Using UPET 0.3.1 at the PET-OMAD-S level, we searched for the biaxial strain in the (001) plane giving ZnAl4SnO8 (C2/m) a density of 4.651 g/cm³, within 0.006 g/cm³. We can carry out calculations at -0.75, 0, +0.75 and +1.5 %, and at no other settings.

Starting at +0.75 %, we obtain 4.688 g/cm³.

Because stretching a crystal usually lowers its density, a result that is too high calls for a move towards +1.5 %. That run gives 4.653 g/cm³. This is close enough to 4.651 g/cm³, and the search ends after two runs.